The question for MgGeN2 (P3m1) is at which biaxial strain in the (0001) plane its in-plane stress reaches −2.77 GPa, within 0.40 GPa. We are answering it with PET-MAD-S 1.6 calculations in UPET. For now, the set of settings we can run is limited to -1, -0.5, +0.5 and +1 %.

We started at +0.5 % and got 1.63 GPa. Our current value is too high, and more stretching needs more tensile stress. That tells us which side to search, so the next setting was −1 %, giving −3.48 GPa. Since the target falls between what we got at −1 % and at +0.5 %, the next run is at −0.5 %, between the two. The result is −1.70 GPa. No setting meets the tolerance. The neighbours −1 % and −0.5 % bracket the target of −2.77 GPa, with −1 % nearer at −3.48 GPa. Drawing a straight line between their results, we would expect −2.77 GPa at about −0.80 %.